The aim is to find the biaxial strain in the (100) plane that brings the volume per atom of KTiSeO (Pmm2) to 23.635 Å³, within 0.050 Å³. Each run is a PBEsol calculation in Quantum ESPRESSO 7.5. For reference, the available settings are -1.5, -0.75, 0, +0.75 and +1.5 %, and no others.

The search starts at 0 %, with a result of 23.066 Å³.

A value that is too low calls for a change of setting, and stretching a crystal usually gives it more volume. The next choice is +1.5 %, with a result of 23.611 Å³.

The result meets the target within the tolerance, which ends the search after two runs.